## Search for a target elastic constant C44 among crystals that contain indium

Which of 8 crystals that contain indium has an elastic constant C44 of 69.2 GPa, within 2.0 GPa? The elastic constant C44 is calculated with r2SCAN in the unnamed code, one candidate at a time. For each candidate, the formation energy from earlier calculations is given in the table.

```
candidate           formation energy (eV/atom)
Al2GaInSb4 (P-4m2)                      -0.245
AlInO3 (R-3c)                           -2.482
In2MoO6 (P4_2/mnm)                      -1.893
InAg2Au (P-3m1)                          0.008
ScGaIn2O6 (P-6m2)                       -2.364
GaInO3 (R3c)                            -1.926
AlIn3As3N (P3m1)                        -0.211
Al3InO6 (R-3)                           -2.805
```

The choice is guided by earlier results for crystals that contain indium, in which a higher formation energy mostly coincides with a lower elastic constant C44. A first calculation for Al3InO6 gives 79.1 GPa. The value is too high, so we turn to ScGaIn2O6, whose formation energy is higher at -2.364 eV/atom. Its result is 82.2 GPa. The result for ScGaIn2O6 moved away from the target, against the rule of thumb, so the formation energy is not all that counts. The search continues. Being above the target, this calls for a higher formation energy. In2MoO6, at -1.893 eV/atom, gives 68.3 GPa. With a result inside the tolerance, this is the crystal sought, found after three runs.